**Tuning the volume per atom of Al3As2P (Cm) by share of As replaced by Sb**

The question is which share of As replaced by Sb brings the volume per atom of Al3As2P (Cm) to 22.69 Å³, within 0.20 Å³. It is answered with PBE in CP2K 2026.2. Values are available at 0, 25, 50, 75 and 100 %. Other settings have no entries.

We start at 50 %. This gives 24.72 Å³. This is too high. One run does not show which way to go, so a second run is made at 100 %. It gives 26.78 Å³.

By a straight line through the last two points, the target lies at about 1 %. Nearest setting: 0 %. Result: 22.71 Å³. This is within the tolerance. The search ends here.